The task is to find the pressure at which ReMoSe3S (P3m1) has a lattice parameter a of 3.222 Å, to within 0.003 Å, using calculations with PBE+D3(BJ) in VASP. You are limited to the settings 0, 1, 2 and 4 GPa, and no runs can be made at values in between.

We begin with a run at 0 GPa, which gives 3.245 Å.

Our current result is too high, and we know that pressure usually shortens the lattice parameters. This tells us which side of the range to search, and the next run, with 1 GPa, gives 3.227 Å.

We are closer now, but not yet there, so we continue in the same direction to 4 GPa and obtain 3.186 Å.

Because the target falls between the results for 1 GPa and 4 GPa, we move to 2 GPa, between these two settings, and get 3.212 Å.

No available setting meets the target of 3.222 Å. It lies between the results for the neighbouring settings 1 GPa and 2 GPa, yet both miss it by more than the tolerance allows. Of these, 1 GPa comes closest with 3.227 Å, while linear interpolation between them places the target at roughly 1.3 GPa.